Calculations with WC in SIESTA were run on 11 crystals of space group Cm that contain sulfur, one at a time, to find one whose band gap reached 2.062 eV within 0.080 eV.

The table below records the formation energy of the candidates, taken from earlier calculations.

| candidate | formation energy (eV/atom) |
|---|---|
| MgZn2CdSeS3 | -0.9284 |
| Ge3TeSeS | -0.2406 |
| Hg7Te5SeS | -0.1820 |
| Mg5SeS4 | -1.4187 |
| Mg2ZnCdSeS3 | -1.0855 |
| Li3AlGa2S5O | -1.2514 |
| Mg3CdSe2S2 | -1.1658 |
| Cd7Te5SeS | -0.3355 |
| Mg3Cd3Se2S4 | -1.0581 |
| Zn4HgSe2S3 | -0.6154 |
| Zn7Te5SeS | -0.3869 |

The next candidate was chosen using earlier results for crystals of space group Cm that contain sulfur, in which a higher formation energy mostly came with a smaller band gap.

The first crystal calculated was Mg3CdSe2S2, with a result of 2.171 eV. To bring the value down toward the target, a higher formation energy was tried: Mg2ZnCdSeS3, at -1.0855 eV/atom, which gave 2.086 eV. That matched the target of 2.062 eV within the tolerance, and the search among crystals stopped here.